**Crystals that contain aluminium: search for a given effective electron mass**

To find which of 14 crystals that contain aluminium reaches an effective electron mass of 1.42 mₑ within 0.05 mₑ, we ran r2SCAN calculations in the unnamed plane-wave code, one candidate at a time. The minimum direct gap of each candidate was already known from earlier calculations and is listed below.

\begin{tabular}{lr}
\hline
candidate & minimum direct gap (eV) \\
\hline
Al2GaInN4 (P-6m2) & 2.146 \\
ScAlCu2O4 (P-3m1) & 2.454 \\
AlGa4BN6 (P3m1) & 2.887 \\
Al2Au2SeS3 (C2) & 2.641 \\
AlP (wurtzite) & 2.913 \\
ZrAl2O5 (Cmcm) & 5.489 \\
GaAlN2 (P-6m2) & 2.419 \\
Al2GaB2N5 (R3m) & 4.083 \\
LiAl2AgSe4 (I-4) & 2.704 \\
Hf2NbAlO8 (I-4) & 3.722 \\
ZnAlGaSe4 (I-4) & 2.545 \\
AlIn3AsP3 (Cm) & 1.389 \\
Al3Ga2InSb6 (Pm) & 0.870 \\
YSc4AlN6 (C2/m) & 1.052 \\
\hline
\end{tabular}

We used a trend from earlier results for crystals that contain aluminium: those with a larger minimum direct gap mostly have a larger effective electron mass. A first calculation for ZnAlGaSe4 gave 0.20 mₑ. Since the result was too low, we chose ZrAl2O5, with a larger minimum direct gap (5.489 eV). Its result was 1.45 mₑ. This was the crystal we were looking for, so the search ended after two runs.